Our goal here: a volume per atom of 17.9 Å³ for Cu3SbS4 (I-42m), within 0.1 Å³, by choosing the right pressure. All runs are done with PBEsol in CP2K. The available settings are 0, 4, 8 and 12 GPa. Nothing in between can be computed.

At 0 GPa, our first calculation gives 19.4 Å³. The result so far is too high. Since pressure lowers the volume per atom, the next run uses 4 GPa, which gives 18.6 Å³. A straight line through the last two runs reaches the target at about 7.5 GPa. The nearest setting available is 8 GPa, which gives 17.9 Å³. This is within the tolerance of the target, so the search stops here.